The search covers 9 crystals that contain sodium and stops at one whose effective electron mass is 0.34 mₑ, within 0.01 mₑ. Calculations use mBJ in VASP 6.6.1, one candidate per run. These calculations start from structures relaxed with another method, r2SCAN.

For each candidate, the band gap is already known from earlier calculations:

| candidate | band gap (eV) |
|---|---|
| K2NaAlF6 (Fm-3m) | 11.161 |
| NaLaPb2O6 (I-42m) | 0.709 |
| NaBiO2 (I4_1/amd) | 1.754 |
| NaCdAgSiS4 (I-4) | 2.827 |
| KNaH2Se2 (Pm) | 4.309 |
| NaZnCO3F (P-6m2) | 6.011 |
| Na2BiSbO6 (R3) | 3.053 |
| NaAlSiO4 (P6_3) | 7.719 |
| Na2HgSe2 (I4/mmm) | 2.230 |

Among crystals that contain sodium, a larger band gap mostly goes with a larger effective electron mass, according to earlier results. This guides the choice of candidates.

For Na2HgSe2, the first candidate, the result is 0.43 mₑ. Since the value is above the target, a crystal with a smaller band gap is chosen next. This is NaLaPb2O6, at 0.709 eV, and it gives 0.27 mₑ. A straight line through the last two results puts the target at a band gap of about 1.374 eV. Of the remaining candidates, NaBiO2 comes nearest, at 1.754 eV, and gives 0.34 mₑ. That is within the tolerance, which ends the search with this crystal.